In this part I wanted to find out which of 10 crystals of 5 elements has a Debye temperature of 236 K, within 20 K. I calculated the Debye temperature for one candidate at a time with MACE-MPA-0+D3(BJ) in MACE.

The following table shows the mean nearest-neighbour distance of the candidates, as known from earlier calculations.

| candidate | structure | mean nearest-neighbour distance (Å) |
|---|---|---|
| KLaHfSnO6 | P4/mmm | 2.20 |
| CsRbMnHgF6 | P4_2/mmc | 2.35 |
| BaNa2MgN2O8 | P-3 | 1.67 |
| Ba2SrSi6N2O12 | P3 | 1.78 |
| Zn2Cd2TeSe2S | P3m1 | 2.51 |
| Al2GaIn5Sb2P6 | Pm | 2.50 |
| ZrSi2Ge4SnO16 | Cm | 1.87 |
| LuAl2CNO | R-3m | 1.98 |
| Al3In3SbAs2P3 | Cm | 2.45 |
| ScNbSiGeO8 | I-4m2 | 1.76 |

For crystals of 5 elements, earlier results suggest that the Debye temperature is mostly lower when the mean nearest-neighbour distance is larger. I used this rule to pick candidates.

For Al3In3SbAs2P3, the first candidate, I got a Debye temperature of 296 K.

This was too high, so I chose a crystal with a larger mean nearest-neighbour distance next: Zn2Cd2TeSe2S, whose mean nearest-neighbour distance is 2.51 Å. It gave 199 K.

Using the last two results for a linear estimate, I expected the target at a mean nearest-neighbour distance of about 2.49 Å. Among the remaining crystals, Al2GaIn5Sb2P6 with 2.50 Å was the nearest, and its result was 249 K.

So this is the crystal I was searching for, and I stopped at this point.